A crystal with a chosen effective electron mass among crystals of two elements

Among 9 crystals of two elements, one with an effective electron mass of 0.53 mₑ is sought. The tolerance is 0.01 mₑ. Candidates are calculated one after the other with rVV10 in the unnamed plane-wave code.

The table below shows the minimum direct gap for each candidate. These values come from earlier calculations.

```
candidate         minimum direct gap (eV)
MoTe2 (P6_3/mmc)                    0.935
MoSe2 (P6_3/mmc)                    1.309
HfS2 (CdI2 type)                    1.829
MoS2 (P6_3/mmc)                     1.553
CO2 (Cmce)                          6.767
CaO (rock salt)                     3.968
GeS2 (Ibam)                         1.682
WTe2 (P6_3/mmc)                     0.907
MoSe2 (R3m)                         1.381
```

Among crystals of two elements, a larger minimum direct gap mostly goes with a larger effective electron mass. Earlier results show this. The choice of candidate follows from it.

1. The first candidate is CO2. Its effective electron mass comes out at 0.71 mₑ.
2. That is too high. The next candidate has a smaller minimum direct gap. It is HfS2, with a minimum direct gap of 1.829 eV. It gives 0.62 mₑ.
3. This lies above the target. The search moves to a smaller minimum direct gap. The candidate is MoTe2 (0.935 eV), and it gives 0.54 mₑ.

This is the crystal sought. The search is complete.